Calculations with r2SCAN in VASP were run on one candidate at a time to find which of 11 crystals of space group P6_3/mmc that contain bismuth had a volume per atom of 19.59 Å³, within 0.60 Å³. The candidates and their known mean atomic mass were as follows.

```
candidate  mean atomic mass (u)
Zr3Bi                       121
NaBeBi                       80
Li3Bi                        57
Ti3Bi                        88
Hf3Bi                       186
SrAuBi                      165
ScBiO3                       60
SrAl2Bi2                    112
BaAgBi                      151
BiTe                        168
Ba3BiN                      127
```

Among crystals of space group P6_3/mmc that contain bismuth, a higher mean atomic mass had mostly gone with a larger volume per atom in earlier results, and the choice was guided by this.

The search began with Zr3Bi, whose volume per atom came out as 22.99 Å³. The value was too high. The search moved to a lower mean atomic mass with SrAl2Bi2 (112 u), which gave 32.18 Å³. Contrary to the rule of thumb, SrAl2Bi2 moved the result away from the target. This showed that mean atomic mass alone did not decide the outcome, and the search went on. Since the last result exceeded the target, Li3Bi was tried next, as its mean atomic mass of 57 u was lower. It gave 19.86 Å³. This crystal met the tolerance, and the search ended with it. In total, three runs were made.